The question was at which strain along [010] under uniaxial stress the mean nearest-neighbour distance of Si5Ge6Sn (C2) reaches 2.4500 Å, to within 0.0006 Å. I've tried to answer it with PBE calculations in CP2K. I should mention that I'm limited to 0, +1, +2 and +3 %, and runs at any other setting aren't possible.

A first calculation at 0 % came out at 2.4465 Å. So far the value had come out too low. As stretching a crystal usually moves its atoms apart, the sensible next step was +2 %, and that run gave 2.4542 Å. A linear estimate from the last two points puts the target at roughly +0.9 %, so the next run was at +1 %, the closest available setting, giving 2.4503 Å. That falls within the tolerance, so no further runs were needed.